For Al2SbP (R3m), the question is which pressure gives a lattice parameter c of 20.356 Å, with a tolerance of 0.010 Å. The runs use PBE in VASP. Calculations are available only at 0, 0.5, 1 and 2 GPa.

The search begins at 2 GPa, which gives 20.219 Å. The value found up to this point is too low. Pressure usually shortens the lattice parameters, so the search moves to 1 GPa, where the result is 20.312 Å. The last two runs, joined by a straight line, point to about 0.53 GPa. The nearest setting on offer is 0.5 GPa. It gives 20.361 Å. The target is reached within the tolerance, and the search finishes here.

Each of the runs described so far appears in the table below, in the order in which it was carried out.

```
pressure (GPa)   c (Å)
2               20.219
1               20.312
0.5             20.361
```